This search asks which biaxial strain in the (11-20) plane gives MgGaAu (P-62m) a strain normal to the plane of -1.40 %, with a tolerance of 0.20 %. The answer comes from a series of calculations with r2SCAN in VASP 6.6.1. Only -2, -1, +1 and +2 % are available as settings for the runs, and any answer must be chosen from among them.

A first run at -2 % gives us 1.97 %. Since the result so far is too high and since a crystal that is stretched in a plane usually gets thinner across it, the sensible next step is +1 %. Running it gives -0.77 %. Using a straight line through the last two points, we estimate that the target lies at about +1.7 %. The run at +2 %, the nearest available setting, yields -1.44 %. This is close enough to -1.40 % to count as a match, so no further runs are needed. In total we made three runs.

All the runs from this walk-through are gathered in the next table, listed from first to last.

```
strain (%)  normal strain (%)
-2                       1.97
1                       -0.77
2                       -1.44
```